Screening crystals that contain sodium for a given mean nearest-neighbour distance

The aim is to find, among 15 crystals that contain sodium, one with a mean nearest-neighbour distance of 3.274 Å (tolerance 0.040 Å). Each candidate is calculated in turn with PBEsol in GPAW.

The known mean atomic mass of each candidate:

| candidate | mean atomic mass (u) |
|---|---|
| NaPF6 (Fm-3m) | 21 |
| Na3TlF6 (Fm-3m) | 39 |
| NaAlTe2 (I4/mcm) | 76 |
| NaTiO3 (P4mm) | 24 |
| KNa2IrF6 (Fm-3m) | 39 |
| Na2O (Pn-3m) | 21 |
| Na2Cu3AgCl6 (P31m) | 46 |
| NaLaTi2O6 (I-42m) | 35 |
| NaSc2AgTe3Se (P4/mmm) | 85 |
| NaLi7 (Im-3m) | 9 |
| Na3YF6 (Fm-3m) | 27 |
| NaIn3 (Cu3Au type) | 92 |
| Cs2NaTaS4 (Fddd) | 75 |
| NaLi5CdBr8 (Immm) | 54 |
| NaCeTi2O6 (Fm-3m) | 35 |

Earlier results show that, for crystals that contain sodium, the mean nearest-neighbour distance is mostly larger when the mean atomic mass is higher. This guides which candidate comes next.

The first candidate is Na2O, with a mean nearest-neighbour distance of 2.169 Å. Too low. Next is NaSc2AgTe3Se, with the higher mean atomic mass of 85 u, giving 2.894 Å. Since the value is too low, we pick NaIn3 with its higher mean atomic mass (92 u) and obtain 3.256 Å. The target, 3.274 Å, is met within tolerance, so the search ends with this crystal after three runs.